We sought the biaxial strain in the (111) plane at which the volume per atom of ScSe (rock salt) reaches 19.99 Å³ to within 0.03 Å³, using SevenNet-0 calculations in SevenNet. Runs are available at -4.5, -3, -1.5 and 0 % and at no other settings.

The first calculation, at 0 %, gave 20.55 Å³. The next setting, −1.5 %, was selected on physical grounds: the value so far was too high, and stretching a crystal usually gives it more volume. This run gave 20.40 Å³. A straight line through the last two points reaches the target at about −5.6 %. The nearest available setting is −4.5 %, which gave 20.00 Å³. With this value inside the tolerance, the search was concluded.